The aim is to find the biaxial strain in the (001) plane at which the density of PtS (P4_2/mmc) reaches 9.640 g/cm³, to within 0.020 g/cm³. Calculations with SevenNet-0 in SevenNet 0.13.0 are used for this. Calculations are restricted to -2, -1, 0, +1 and +2 %, with no values in between.

First run: 9.848 g/cm³ at 0 %.

Current value: too high. As stretching a crystal usually lowers its density, the search turns to +2 %, which returns 9.639 g/cm³. That meets the target of 9.640 g/cm³ within the tolerance, and the search stops after two runs.